Among 15 crystals that contain nitrogen, a transverse speed of sound of 2.455 km/s (tolerance 0.100 km/s) is sought. Each candidate is calculated in turn with PET-MAD-S 1.6 using UPET.

From earlier calculations, the volume per atom values are as follows.

\begin{tabular}{lrr}
\hline
candidate & structure & volume per atom (Å³) \\
\hline
Mg4HfN4 & P-43m & 12.947 \\
Ge3Sn3N8 & R-3m & 11.525 \\
Na2SbPN4 & I-4 & 13.041 \\
Al2In4As5N & Cm & 23.863 \\
YAlN2 & P3m1 & 14.322 \\
Zr2HfW3N6 & P3 & 11.679 \\
Al5GaN6 & Amm2 & 9.992 \\
Al3Ga3PN5 & P3m1 & 12.101 \\
Al2Ga2P3N & Cm & 17.515 \\
Nb2WCN2 & C2 & 10.790 \\
Ti4C3N & Pm-3m & 10.050 \\
Y3ScGa2N6 & Cm & 14.963 \\
Sc6Al3InN10 & Pm & 10.513 \\
Zr3Si3N8 & R3 & 11.707 \\
ZrHfMo2N4 & P-6m2 & 10.983 \\
\hline
\end{tabular}

The choice follows a trend seen in earlier results for crystals that contain nitrogen: where the volume per atom is larger, the transverse speed of sound is mostly lower.

For ZrHfMo2N4, the first candidate, the transverse speed of sound comes out as 3.929 km/s. Since the value is above the target, a candidate with a larger volume per atom follows: Al2Ga2P3N, at 17.515 Å³. Result: 4.174 km/s. Al2Ga2P3N does not follow the rule of thumb: its result moved away from the target. Other factors besides volume per atom play a part. Since the value is above the target, a candidate with a larger volume per atom follows: Al2In4As5N, at 23.863 Å³. Result: 2.414 km/s. This crystal meets the criterion, so no further candidates are checked.